## Tuning the mean nearest-neighbour distance of MgS (rock salt) through the thickness of a film with (001) faces

At which thickness of a film with (001) faces does the mean nearest-neighbour distance of MgS (rock salt) come to 2.543 Å, within 0.001 Å? This question is answered here with PBEsol calculations in Quantum ESPRESSO. Only the settings 7.8, 10.4, 12.9 and 15.5 Å were available for the runs.

I started with a run at 15.5 Å, which gives 2.560 Å. Run one used an end setting and came out too high. That leaves settings on one side only. Next is 10.4 Å, which gives 2.550 Å. The last step went in the right direction but not far enough, so the next run was made further on at 7.8 Å, which gives 2.543 Å. Since this result lies within the tolerance, the search was complete after three runs.